The aim was to find which of 9 crystals with the cubic Laves structure had a density of states near the Fermi level of 0.37 states/eV per atom, within 0.03 states/eV per atom. The density of states near the Fermi level was calculated for one candidate at a time with PBE in SIESTA 5.4.2. Relaxation of the structures had been done with PBEsol, ahead of the calculations listed here. The table below lists the known mean atomic mass of each candidate.

```
candidate  mean atomic mass (u)
ZrIr2                       159
ZrMn2                        67
ZrV2                         64
LaPt2                       176
ZrCo2                        70
CaIr2                       142
ZrMo2                        94
SrIr2                       157
ZrFe2                        68
```

The choice was guided by earlier results for crystals with the cubic Laves structure, in which a higher mean atomic mass mostly went with a lower density of states near the Fermi level.

ZrCo2 came first and gave a density of states near the Fermi level of 1.23 states/eV per atom.

The result was too high. Next came ZrIr2, with a higher mean atomic mass of 159 u, which gave 0.94 states/eV per atom.

Too high, so the search moved to a higher mean atomic mass, choosing LaPt2 at 176 u. It gave 0.37 states/eV per atom.

Its result matched 0.37 states/eV per atom within the tolerance, which made it the crystal looked for.